Among 11 crystals of space group R3m, one with a maximum zone-centre phonon frequency without LO shift of 320.4 cm⁻¹ within 10.0 cm⁻¹ is searched for. Each candidate is calculated in turn with PET-OMat-S using UPET. Values of bulk modulus already calculated for the candidates are collected in the following table.

\begin{tabular}{lr}
\hline
candidate & bulk modulus (GPa) \\
\hline
Mg3HgTe3Se & 36 \\
Si4SnC5 & 179 \\
Mg5Hg3Se4S4 & 47 \\
Ga4In3Sb7 & 39 \\
ZnAlSbS & 50 \\
V2NiPtSi2 & 158 \\
ZrHfWMo3 & 194 \\
In4As2PN & 58 \\
HfTiN2 & 189 \\
LuFeCoO4 & 150 \\
Al2In3Bi2As3 & 43 \\
\hline
\end{tabular}

The choice is guided by a trend seen in earlier results for crystals of space group R3m: the bulk modulus and the maximum zone-centre phonon frequency without LO shift mostly rise together.

First, Mg3HgTe3Se is calculated. Its maximum zone-centre phonon frequency without LO shift is 269.0 cm⁻¹.

This is too low, so a crystal with a higher bulk modulus is taken next: ZnAlSbS, with 50 GPa. It gives 401.2 cm⁻¹.

Since the value is too high, Ga4In3Sb7 is calculated next for its lower bulk modulus of 39 GPa. The result is 203.6 cm⁻¹.

The linear estimate based on the last two results is a bulk modulus of 46 GPa. Mg5Hg3Se4S4, with 47 GPa, is the closest candidate left, and 355.1 cm⁻¹ is obtained.

The result is too high. Al2In3Bi2As3, whose bulk modulus is lower at 43 GPa, follows and gives 328.6 cm⁻¹.

The search among the crystals ends here, since this one fulfils the condition.